The goal is a surface energy of 0.609 J/m², within 0.040 J/m², found among 10 films with (001) faces that contain oxygen. The surface energy of each candidate is calculated in turn with SevenNet-l3i5 in SevenNet 0.13.0. For reference, the table below gives the mean nearest-neighbour distance of the candidates, taken from earlier calculations.

\begin{tabular}{lrrr}
\hline
candidate & crystal structure & film & mean nearest-neighbour distance (Å) \\
\hline
CdO(001) & rock salt & 7.2 Å & 2.35 \\
Al4GeO8(001) & C2/m & 15.2 Å & 1.80 \\
LaScO3(001) & Pnma & 11.3 Å & 2.13 \\
SrO(001) & rock salt & 12.8 Å & 2.55 \\
SnO2(001) & Fd-3m & 6.7 Å & 2.09 \\
ZrHfO4(001) & P2\_1 & 10.4 Å & 2.06 \\
HfO2(001) & P2\_1/c & 13.2 Å & 2.03 \\
MgHf2O5(001) & Cmcm & 10.4 Å & 1.97 \\
ZrTiO4(001) & I4\_1/a & 7.8 Å & 1.90 \\
La2O3(001) & P-3m1 & 6.0 Å & 2.43 \\
\hline
\end{tabular}

We can use a trend seen before in films with (001) faces that contain oxygen: a larger mean nearest-neighbour distance mostly comes with a lower surface energy. It points to the next candidate. For ZrTiO4(001), the first candidate, the calculation gives 0.738 J/m². Since the result is too high, we turn to MgHf2O5(001), which has a larger mean nearest-neighbour distance (1.97 Å). It gives 1.575 J/m². The rule of thumb fails for MgHf2O5(001), whose result moved away from the target. The mean nearest-neighbour distance is clearly not the whole story. Since the result is too high, we turn to La2O3(001), which has a larger mean nearest-neighbour distance (2.43 Å). It gives 0.628 J/m². That fits the target of 0.609 J/m². The crystal is found after three runs.